Among 9 crystals that contain bismuth, we seek one with a minimum direct gap of 2.531 eV within 0.070 eV. The minimum direct gap is calculated for one candidate at a time with PBEsol in CP2K 2026.2.

Previously calculated values of the formation energy are available for all candidates and are reported in the table that follows.

| candidate | formation energy (eV/atom) |
|---|---|
| Sr4Bi2O (I4/mmm) | -1.49 |
| AgBiS2 (R-3m) | -0.29 |
| VFeBi (half-Heusler) | 0.29 |
| Ba2BiSbO6 (C2/m) | -2.04 |
| Na2NbBiO6 (R-3) | -1.80 |
| NaTi2BiO6 (C2/m) | -2.40 |
| RbLi2BiI6 (Fm-3m) | -0.78 |
| ScIn2BiO6 (P-3m1) | -1.84 |
| LaAl2BiO6 (R32) | -2.69 |

As earlier results for crystals that contain bismuth show, candidates whose formation energy is higher usually have a minimum direct gap that is smaller. The search is steered by this trend.

1. The search starts with RbLi2BiI6, which gives 2.009 eV.
2. This result is too low, so a crystal with a lower formation energy is chosen next: Sr4Bi2O, with a formation energy of -1.49 eV/atom. It gives 0.910 eV.
3. For Sr4Bi2O, the value departed from the target against expectation, so the formation energy alone does not determine the outcome. The search proceeds nonetheless. With the result too low, LaAl2BiO6 is selected for its lower formation energy (-2.69 eV/atom). Its calculated value is 2.567 eV.

This identifies the crystal sought, and no further candidates need to be examined.